Matching a chosen Debye temperature within a set of crystals that contain platinum

Which of these 8 crystals that contain platinum reaches a Debye temperature of 170 K, to within 10 K? To find out, we run PET-MAD-S 1.6 calculations in UPET 0.3.1, one crystal after another.

For every candidate the mean atomic mass is known in advance, as shown here.

```
candidate           mean atomic mass (u)
YPt3 (Cu3Au type)                    169
BaSr2Pt3Sb3 (R32)                    140
PtIrSi2 (P2_1/m)                     111
Al3CuPt (P3m1)                        68
TaPtMo2 (P4_2/mmc)                   142
AlPtMo6 (P-4m2)                      100
PdPtGe (Amm2)                        125
PtSn2 (fluorite)                     144
```

For crystals that contain platinum, earlier calculations suggest that as mean atomic mass rises, Debye temperature tends to fall. The choice of the next candidate follows this trend. We start with PdPtGe, which gives 200 K. That is too high, so we move to a crystal with a higher mean atomic mass: BaSr2Pt3Sb3, at 140 u. It gives 174 K. This crystal meets the target within the tolerance. The search took two runs in total.